Searching films with (001) faces for a target electron affinity

We have 12 films with (001) faces and want one whose electron affinity is 0.98 eV, give or take 0.20 eV. The electron affinity is calculated with LDA in VASP, one candidate at a time.

From previous calculations we know the band gap for every candidate. Here they are:

| candidate | crystal structure | film | band gap (eV) |
|---|---|---|---|
| RbF(001) | rock salt | 13.7 Å | 5.18 |
| RuP4(001) | P-1 | 18.5 Å | 0.34 |
| LiBeAs(001) | P4/nmm | 12.1 Å | 1.08 |
| Si5S2O8(001) | – | 9 Å, S at the surface | 2.76 |
| SiGeO4(001) | P-42_1m | 11.1 Å | 1.07 |
| MgSe(001) | rock salt | 5.4 Å | 2.40 |
| ZnBi(001) | Pbca | 4.1 Å | 0.53 |
| AgTcO4(001) | I4_1/a | 5.5 Å | 1.04 |
| Ba2SrS3(001) | – | 9 Å, Ba at the surface | 1.72 |
| PdPtSe2S2(001) | P2_1/c | 5.6 Å | 0.82 |
| InCl(001) | – | 9 Å, In at the surface | 1.54 |
| Ba2SnO4(001) | I4/mmm | 19.8 Å | 2.72 |

In earlier results for films with (001) faces, those with a larger band gap have tended to show a smaller electron affinity, and we use that to choose the next candidate. Our first calculation, for AgTcO4(001), gives 5.99 eV. Too high. Going to a larger band gap, we tried RbF(001) (5.18 eV) and got 0.90 eV. So this is the crystal we were looking for, and the search ends after two runs.